The aim was to find the share of Al replaced by Ga at which the volume per atom of ScAl2 (cubic Laves) reached 17.20 Å³, within 0.04 Å³. This was determined by calculations with PBEsol in VASP. Only the settings 0, 25, 50, 75 and 100 % were open to calculation.

At 25 %, the starting point, the result was 17.47 Å³. The result exceeded the target, but one run alone did not indicate the direction. A second run at 50 % gave 17.22 Å³. This met the tolerance, and the search stopped after two runs.